Which of 8 crystals of space group R3m that contain sulfur has a band gap of 0.407 eV, within 0.040 eV? We calculate the band gap for one candidate at a time, with r2SCAN in GPAW. We start from the formation energy values of the candidates, which come from earlier calculations:

| candidate | formation energy (eV/atom) |
|---|---|
| CdPbTeS | -0.5312 |
| KTaS3 | -1.2281 |
| CdSnTeS | -0.4044 |
| Ni2SeS | -0.3880 |
| CuSiAsS | -0.3624 |
| ZnAlSbS | -0.5643 |
| ZnPbTeS | -0.4905 |
| ZnBeTeS | -0.6142 |

Earlier results for crystals of space group R3m that contain sulfur show that those with a higher formation energy mostly have a smaller band gap. We use this to guide the choice.

The calculation for ZnBeTeS, the first candidate, gives 1.378 eV. This lies above the target. A crystal with a higher formation energy comes next, namely CuSiAsS (-0.3624 eV/atom), and the result is 0.383 eV. So this is the crystal we wanted, found after two runs.